At which strain along [1-100] under uniaxial stress does the density of MoS2 (P6_3/mmc) reach 5.171 g/cm³, within 0.005 g/cm³? Calculations with SevenNet-0+D3(BJ) in SevenNet 0.13.0 answer this. Only a discrete set of settings can be examined here, namely -2, -1, 0, +1 and +2 %.

A first calculation at 0 % yields 5.207 g/cm³. It helps here to recall that stretching a crystal usually lowers its density. The value obtained so far is too high, so the next run uses +1 %, on the side this indicates, and yields 5.186 g/cm³.

Drawing a straight line through the last two results, we expect the target at about +1.7 %. The closest setting we can use is +2 %. It gives 5.161 g/cm³. Neither +1 % nor +2 % gives a result within the tolerance, although the target of 5.171 g/cm³ lies between them and they are neighbours among the available settings. Of the two, +2 % is closer, at 5.161 g/cm³. Drawing a straight line between the two results, one reaches the target at about +1.6 %.